Which of the 12 crystals with the cubic Laves structure has a linear thermal expansion coefficient at 300 K of 16.4 ×10⁻⁶/K, within 0.5 ×10⁻⁶/K? We calculate the linear thermal expansion coefficient at 300 K of one candidate after another with PET-OMAD-S in UPET 0.3.1. Earlier calculations provide the shear modulus for each of the candidates, which we collect in the table below.

```
candidate,shear modulus (GPa)
ScAl2,60
CaPd2,40
YRh2,68
ZrMo2,39
SrPd2,35
MgCu2,44
LiPt2,81
ScNi2,70
BaPd2,29
KBi2,12
Au2Bi,25
LaNi2,28
```

Earlier results for crystals with the cubic Laves structure show that those with a higher shear modulus mostly have a smaller linear thermal expansion coefficient at 300 K, and we use this to guide the choice of the next candidate. We start with BaPd2 and obtain a linear thermal expansion coefficient at 300 K of 14.4 ×10⁻⁶/K. The result is too low, so we pick Au2Bi, which has a lower shear modulus of 25 GPa. Its calculation gives 19.3 ×10⁻⁶/K. Since the result is above the target, we turn to a crystal with a higher shear modulus, namely LaNi2 (28 GPa). It gives 16.0 ×10⁻⁶/K. This is the crystal we were looking for, so the search ends here after three runs.